## The surface energy of films with (100) faces that contain tungsten and the search for a target value

This search looked for a crystal among 13 films with (100) faces that contain tungsten with a surface energy of 2.603 J/m², within 0.070 J/m². The surface energy was computed one candidate at a time, with r2SCAN in the unnamed plane-wave code.

Before the search, the mean nearest-neighbour distance of each candidate was collected from earlier calculations:

```
candidate        crystal structure    film  mean nearest-neighbour distance (Å)
TaWN2(100)                    Imm2   7.3 Å                                2.121
WMo(100)                      C2/m   8.9 Å                                2.667
WMoSi4(100)                   Cmmm   6.7 Å                                2.538
WGe2(100)                   I4/mmm   8.3 Å                                2.629
WSiGe(100)                    I4mm   8.1 Å                                2.579
WP2(100)                      C2/m  11.1 Å                                2.411
Ta2NbW5(100)                I4/mmm   6.8 Å                                2.731
WO2(100)                    rutile   5.0 Å                                1.937
W2MoSi4Ge2(100)               Fmm2   9.2 Å                                2.537
TaNbVWO8(100)                 Imm2  10.0 Å                                1.908
TaW2Si6(100)                  C2/m  15.8 Å                                2.575
Pt3W(100)                   I4/mmm   5.9 Å                                2.683
NbWO4(100)                    Cmmm  14.0 Å                                1.964
```

Among films with (100) faces that contain tungsten, a larger mean nearest-neighbour distance had mostly come with a higher surface energy in earlier results, so this trend was followed when picking candidates.

First, Ta2NbW5(100) was calculated, giving a surface energy of 3.314 J/m². The value was too high. The next candidate therefore had a smaller mean nearest-neighbour distance: WP2(100), with 2.411 Å, which gave 1.638 J/m². A straight line through the last two results put the target at a mean nearest-neighbour distance of about 2.595 Å. Of the remaining candidates, WSiGe(100) came closest, with 2.579 Å, and it gave 2.431 J/m². From a straight line through the last two results, the target corresponded to a mean nearest-neighbour distance of about 2.615 Å. Among the candidates left, WGe2(100) was nearest at 2.629 Å. Its result was 2.041 J/m². With WGe2(100), the value moved away from the target instead of toward it. This showed that the mean nearest-neighbour distance alone did not decide the result, and the search was continued. Because the result was too low, the search turned to a larger mean nearest-neighbour distance. Pt3W(100), with a mean nearest-neighbour distance of 2.683 Å, gave 2.621 J/m². This matched the target of 2.603 J/m², and the search was stopped.